Calculations with LDA in CP2K were used to find, among 12 crystals that contain boron, one whose formation energy is −0.531 eV/atom, within 0.050 eV/atom. One candidate was calculated at a time. From earlier calculations, the following values of mean nearest-neighbour distance are available for the candidates:

```
candidate	mean nearest-neighbour distance (Å)
B4Sb3As (P-43m)	2.154
BN (zinc blende)	1.552
GaBSbN (R3m)	1.838
GaB5P2N4 (Amm2)	1.551
AlB3Sb4 (P-6m2)	2.332
AlB7PN7 (Imm2)	1.503
Al2GaB3N6 (Amm2)	1.647
AlGa2BN4 (R3m)	1.764
Al3B3PN5 (Cm)	1.593
GaB3As2N2 (Pmm2)	1.620
B4AsP3 (Amm2)	1.951
B4PN3 (P-6m2)	1.559
```

The candidates were chosen with the help of earlier results for crystals that contain boron, in which a larger mean nearest-neighbour distance mostly goes together with a higher formation energy.

A value of 0.994 eV/atom was obtained for AlB3Sb4, the first candidate. To bring the result down, Al2GaB3N6 was taken next, as its mean nearest-neighbour distance of 1.647 Å is smaller. It gave −0.551 eV/atom. The target of −0.531 eV/atom is met within the tolerance, so this crystal is the one that was sought.